Among crystals with the bcc structure, one crystal with the wanted elastic constant C11

Among 10 crystals with the bcc structure, a crystal is sought whose elastic constant C11 is 130.9 GPa, within 10.0 GPa. Each candidate is calculated in turn with r2SCAN, using the unnamed code.

The table below lists the mean nearest-neighbour distance for each candidate, taken from earlier calculations.

```
candidate	mean nearest-neighbour distance (Å)
Cr	2.450
Ru	2.625
Li	3.012
Sr	4.166
Nb	2.860
Ba	4.388
V	2.584
Ag	2.828
Ti	2.817
Cu	2.461
```

Within crystals with the bcc structure, earlier data show that crystals with a larger mean nearest-neighbour distance mostly have a lower elastic constant C11. This is used to direct the search. Starting with V, the result is 276.2 GPa. Since the result is too high, Li is chosen next for its larger mean nearest-neighbour distance of 3.012 Å. The result is 14.1 GPa. A straight line through the last two results puts the target at a mean nearest-neighbour distance of about 2.821 Å. Of the candidates left, Ti comes nearest (2.817 Å), and it gives 137.6 GPa. The crystal therefore meets the requirement, and the search stops after three runs.